## The effective electron mass of crystals of two elements compared with a target value

Among 14 crystals of two elements, a crystal with an effective electron mass of 0.30 mₑ, within 0.02 mₑ, is sought. Calculations with WC in GPAW 26.7.0 are carried out for one candidate after another.

For each candidate, the band gap had already been calculated. These values are collected in the table below.

| candidate | structure | band gap (eV) |
|---|---|---|
| SiC | zinc blende | 1.3 |
| Ga2O3 | R-3c | 2.4 |
| BP | wurtzite | 0.9 |
| SiGe | zinc blende | 0.5 |
| GeO2 | P4_12_12 | 3.2 |
| SiO2 | rutile | 5.2 |
| BeO | P4_2/mnm | 6.9 |
| CO2 | P4_12_12 | 6.6 |
| GaP | wurtzite | 1.3 |
| K3Sb | Fm-3m | 0.9 |
| SiO2 | P4_12_12 | 5.6 |
| CdS | wurtzite | 1.1 |
| SiSn | zinc blende | 0.5 |
| SiC | wurtzite | 2.2 |

Among crystals of two elements, a larger band gap has mostly been found together with a larger effective electron mass in earlier results, and the selection was guided accordingly.

For the first candidate, CdS, a value of 0.12 mₑ is found. Since the value is too low, a candidate with a larger band gap is chosen. GeO2 (3.2 eV) gives 0.46 mₑ. A straight line through the last two results puts the target at a band gap of about 2.2 eV. Of the remaining candidates, SiC (wurtzite) comes closest with 2.2 eV, and it gives 0.35 mₑ. A crystal with a smaller band gap is required, as the last value is too high. SiC (zinc blende), whose band gap is 1.3 eV, yields 0.29 mₑ. The target 0.30 mₑ is thereby met, so this crystal was taken as the one looked for.